Finding a crystal with a target formation energy among crystals of four elements

Here the search is over 11 crystals of four elements for a formation energy of -2.0120 eV/atom, allowing 0.0800 eV/atom. The calculations are done one at a time with PBE in CP2K. The mean atomic mass is already known for every candidate, as listed below.

| candidate | mean atomic mass (u) |
|---|---|
| Zn6SnPbO2 (Fm-3m) | 75.0 |
| TaCrWC (P3m1) | 107.2 |
| Ti3Mo5CN7 (Cm) | 45.8 |
| AlNiPtAs (Pmn2_1) | 88.9 |
| Sr2ZrTiO6 (Pmm2) | 41.0 |
| Ba3Mg2Ta3Sb10 (Amm2) | 123.4 |
| GaSb2As2P (I-4m2) | 82.3 |
| CrCu2SnS4 (I-42m) | 53.3 |
| ZnAlGaO4 (R3m) | 32.3 |
| ScGaInAs3 (I4mm) | 75.7 |
| HfVWC3 (P-3m1) | 74.9 |

Earlier results show that, for crystals of four elements, those with a higher mean atomic mass mostly have a higher formation energy. The choice of candidates follows this.

First up is TaCrWC, and its formation energy is 0.0229 eV/atom. Since the result is too high, I moved to a crystal with a lower mean atomic mass, namely Ti3Mo5CN7 (45.8 u), which gives -0.8296 eV/atom. Too high, so the next choice is ZnAlGaO4, whose mean atomic mass is lower at 32.3 u. The result is -2.0013 eV/atom. With -2.0013 eV/atom, ZnAlGaO4 is within tolerance, and the search stops after three runs.